### Finding the strain along [001] under uniaxial stress at which Hf2Si2PI (P4mm) reaches a target uniaxial stress

At which strain along [001] under uniaxial stress does the uniaxial stress of Hf2Si2PI (P4mm) reach 0.635 GPa, within 0.100 GPa? We answer this with PBEsol calculations in VASP. The available settings are -2, -1, +1 and +2 %. Runs at any other setting are not possible.

We begin with -2 % and obtain -1.347 GPa.

With the value too low, and knowing that more stretching needs more tensile stress, we choose +1 %. This run gives 0.652 GPa.

This is close enough to 0.635 GPa. The search ends after two runs.